# Shear strain between [001] and [110] required for a target minimum direct gap in ScInN2 (P4/mmm)

This search determines the shear strain between [001] and [110] that gives ScInN2 (P4/mmm) a minimum direct gap of 0.89 eV within 0.01 eV. Each run is an LDA calculation in CP2K. Only the following settings can be computed: 0, +1.8, +3.6 and +5.4 %.

At 0 %, the first calculation gives 0.99 eV.

The first run used the setting at one end of the range. Its value was too high. Only settings on one side are left, so +3.6 % is next. It gives 0.89 eV. The value falls inside the tolerance, which ends the search.